Using PBE in Quantum ESPRESSO, I looked for the biaxial strain in the (001) plane at which the mean nearest-neighbour distance of WMoO6 (Amm2) equals 1.781 Å to within 0.001 Å. Only the following settings could be computed: -2, -1, 0, +1 and +2 %.

At +2 %, the result is 1.803 Å.

So far the value was too high. It is well established that stretching a crystal usually moves its atoms apart, so the next setting to try was 0 %, and it gave 1.793 Å.

By a straight line through the last two points, the target should lie around -2.4 %. At -2 %, the nearest setting, the result is 1.781 Å.

That result lies within the tolerance, so three runs were all it took.